Biaxial strain in the (110) plane as a control on the mean nearest-neighbour distance of ZnGeP2 (I-42d)

We sought the biaxial strain in the (110) plane at which the mean nearest-neighbour distance of ZnGeP2 (I-42d) reached 2.346 Å to within 0.001 Å, using PET-OMat-S calculations in UPET. Runs were possible only at -1.5, -1, -0.5 and 0 %.

The search began at −0.5 %, with a result of 2.354 Å. The value was too high. Since stretching a crystal usually moves its atoms apart, the next run used −1.5 %, which gave 2.339 Å. From a straight line through the last two points, the target lay at about −1.03 %. The run at −1 %, the nearest setting, gave 2.346 Å. The value was within the tolerance, which ended the search.